**Matching a shear modulus within crystals that contain manganese**

Target: a shear modulus of 50.56 GPa ± 2.00 GPa, among 13 crystals that contain manganese. Each shear modulus is calculated individually with PET-OMat-S in UPET 0.3.1. The mean nearest-neighbour distance of each candidate is known from earlier calculations:

| candidate | mean nearest-neighbour distance (Å) |
|---|---|
| Mn2NiPd (I4/mmm) | 2.6288 |
| Ba2HfMnO6 (P4/mmm) | 2.1835 |
| CaMnCoP2 (I-4m2) | 2.3837 |
| MnFe2Co2Ni7 (Pmmm) | 2.4688 |
| LaMnCoGe2 (I-4m2) | 2.5865 |
| Mn2Al4GaNi (Pmmm) | 2.6136 |
| TiMnRh2 (Heusler) | 2.6597 |
| Mn2Al6Cu3Re (C2/m) | 2.5808 |
| Mn3Fe3Pt2 (P-4m2) | 2.6300 |
| Mn4Al4Co3NiSi4 (P-43m) | 2.4242 |
| MnAlInNi (P4mm) | 2.5820 |
| MnFe3 (R-3m) | 2.4378 |
| MnFe2Ni2 (P4/mmm) | 2.5047 |

Earlier results for crystals that contain manganese show that those with a larger mean nearest-neighbour distance mostly have a lower shear modulus. This guides the choice of the next candidate. The search begins with TiMnRh2, whose shear modulus is 40.16 GPa. Since the value is too low, we choose LaMnCoGe2, whose mean nearest-neighbour distance is smaller at 2.5865 Å. The result is 49.85 GPa. This is the crystal the search was looking for.